The aim was to find which of 10 crystals that contain lead had a band gap of 3.3 eV, within 0.1 eV. The band gap was calculated for one candidate at a time with LDA in VASP.

The table below records the formation energy of each candidate, taken from earlier calculations.

| candidate | structure | formation energy (eV/atom) |
|---|---|---|
| ZrSnPb2S2O4 | I4/m | −1.72 |
| Ag2GePbO4 | P-3m1 | −0.85 |
| TiPbTeO2 | P4/mmm | −1.47 |
| Sn4Pb4TeSe3S4 | I4/mmm | −0.48 |
| Ca2Au2Pb | P4/mbm | −0.75 |
| BaZr2PbO6 | Pmm2 | −3.26 |
| SrZr2PbO6 | Fm-3m | −3.22 |
| Cs2MgPbBr6 | Pmm2 | −1.70 |
| ZrAlPb2 | Pmma | 0.01 |
| ZrTiPb2O6 | I4mm | −2.75 |

Earlier results for crystals that contain lead showed that those with a higher formation energy mostly had a smaller band gap. This trend guided the choice of candidates.

1. The first calculation, for Ag2GePbO4, returned 0.0 eV.
2. The result lay below the target. The next candidate, BaZr2PbO6, had a lower formation energy (−3.26 eV/atom) and gave 3.3 eV.

It matched 3.3 eV within the tolerance, which identified it as the crystal looked for. The search took two runs.